Objective: identify which of 13 crystals of space group Imm2 has a Young's modulus of 205.97 GPa, within 10.00 GPa. The Young's modulus is calculated for one candidate at a time with MACE-MPA-0 in MACE.

Table: volume per atom of each candidate, taken from earlier calculations.

\begin{tabular}{lr}
\hline
candidate & volume per atom (Å³) \\
\hline
Al3BiAsP & 24.983 \\
HfPtSe2S2 & 22.944 \\
V2SiSnO8 & 10.307 \\
Ta2NbN3 & 11.354 \\
ZnCdNiO3 & 13.730 \\
Mg2Zn2CdSe5 & 26.312 \\
GeSn8C & 29.428 \\
Zn2Hg2PbS5 & 25.074 \\
CeZnCu & 19.775 \\
MgZn2TeS2 & 24.303 \\
GaB2P3 & 13.976 \\
Ti2VW3N6 & 9.597 \\
CoNiMoSi6 & 13.707 \\
\hline
\end{tabular}

In earlier results for crystals of space group Imm2, crystals with a larger volume per atom mostly had a lower Young's modulus, and this is used to direct the search.

Starting with Ta2NbN3, the calculation yields a Young's modulus of 280.84 GPa. Since the value exceeds the target, the search moves to a larger volume per atom. GaB2P3, at 13.976 Å³, gives 139.90 GPa. Assuming a linear relation between the last two points gives 12.747 Å³. The remaining candidate closest to this in volume per atom is CoNiMoSi6 (13.707 Å³). Its value is 184.89 GPa. The search ends here without a candidate. According to the rule that guided it and the values computed so far, the wanted crystal would have a volume per atom from 11.354 Å³ to 13.707 Å³, and none of the candidates not yet computed lies in that interval. Of the crystals computed, CoNiMoSi6 came closest, at 184.89 GPa.